**The biaxial strain in the (11-20) plane at which MgTe (wurtzite) reaches a desired volume per atom**

To find where the volume per atom of MgTe (wurtzite) comes to 35.52 Å³, within 0.07 Å³, we vary the biaxial strain in the (11-20) plane and calculate each setting with PBE in SIESTA. We can compute the crystal only at -2, -1, 0, +1 and +2 %.

Starting at 0 %, we get 35.11 Å³. The current value is too low. It is known that stretching a crystal usually gives it more volume, so the search shifts to +1 % and finds 35.50 Å³. That is within the tolerance, so the search stops here.